# Finding the biaxial strain in the (001) plane at which Ga3P2N (I-4m2) reaches a target basal-plane lattice thermal conductivity at 300 K

The biaxial strain in the (001) plane is sought at which the basal-plane lattice thermal conductivity at 300 K of Ga3P2N (I-4m2) reaches 29.05 W/(m K), within 0.50 W/(m K). This is answered by calculations with PBEsol in Quantum ESPRESSO. Calculations can be carried out at -0.75, 0, +0.75 and +1.5 %, and at no other settings.

The search is started at 0 %. The result is 33.76 W/(m K). The value is too high. Which way to go cannot be told from one run. A second run at +1.5 % gives 27.98 W/(m K). Between 0 % and +1.5 %, the target is crossed. Next, +0.75 % is chosen. The result is 30.56 W/(m K). No setting meets the tolerance. The target of 29.05 W/(m K) lies between the results of +0.75 % and +1.5 %, which are neighbours among the available settings. Neither result is close enough. The nearest is obtained with +1.5 %, at 27.98 W/(m K). A straight line between the two results reaches the target at about +1.19 %.